### Finding the share of Hf replaced by Al that gives Hf5NbC6 (C2/m) a chosen formation energy

At which share of Hf replaced by Al does the formation energy of Hf5NbC6 (C2/m) reach -0.667 eV/atom, to within 0.060 eV/atom? Calculations with PBE in VASP are used to find out. Runs are possible at 0, 20, 60, 80 and 100 % and at no other settings.

The search starts at 80 %. The result there is 0.112 eV/atom. The result exceeds the target, but it does not tell us which way to go. A second run at 100 % gives 0.284 eV/atom. Going in that direction made matters worse. A run at 60 %, on the other side, gives -0.107 eV/atom. The last two points, joined by a straight line, reach the target at about 3 %. The closest available setting, 0 %, gives -0.964 eV/atom. Drawing a straight line through the last two results, we expect the target at about 21 %. The nearest setting we can use is 20 %. It gives -0.661 eV/atom. That is close enough to the target to count, and the search ends here.